A target formation energy among crystals of three elements

The question is which of 11 crystals of three elements has a formation energy of -1.63 eV/atom, to within 0.10 eV/atom. Candidates are calculated one after the other with SevenNet-0+D3(BJ) in SevenNet. Previous calculations have determined the volume per atom of all candidates. The table gives these results.

```json
[
  {"candidate": "Y3NbO7 (Cmcm)", "volume per atom (Å³)": 13.194},
  {"candidate": "Mg2Br3Cl (P2/m)", "volume per atom (Å³)": 25.810},
  {"candidate": "LiPO2 (P3m1)", "volume per atom (Å³)": 11.798},
  {"candidate": "Al2GaSb3 (Imm2)", "volume per atom (Å³)": 29.092},
  {"candidate": "Ca3PbO (Pm-3m)", "volume per atom (Å³)": 22.172},
  {"candidate": "BaHf2O5 (C2/m)", "volume per atom (Å³)": 14.946},
  {"candidate": "LiAlO2 (P4_12_12)", "volume per atom (Å³)": 10.488},
  {"candidate": "YScO3 (C2/m)", "volume per atom (Å³)": 13.552},
  {"candidate": "In2AsP (R3m)", "volume per atom (Å³)": 26.807},
  {"candidate": "LiAlF4 (Cmmm)", "volume per atom (Å³)": 10.028},
  {"candidate": "BiSbTe3 (R-3m)", "volume per atom (Å³)": 32.416}
]
```

The choice among candidates rests on a trend seen earlier for crystals of three elements. There, a higher formation energy mostly accompanies a larger volume per atom. In2AsP is calculated first. The result is -0.17 eV/atom. Since the result is too high, a candidate with a smaller volume per atom is chosen. BaHf2O5 has a volume per atom of 14.946 Å³ and gives -3.48 eV/atom. The last two results define a straight line that meets the target at a volume per atom near 21.575 Å³. The candidate Ca3PbO, with 22.172 Å³, comes closest. The calculation gives -1.67 eV/atom. With this result the sought crystal is found. The search is complete.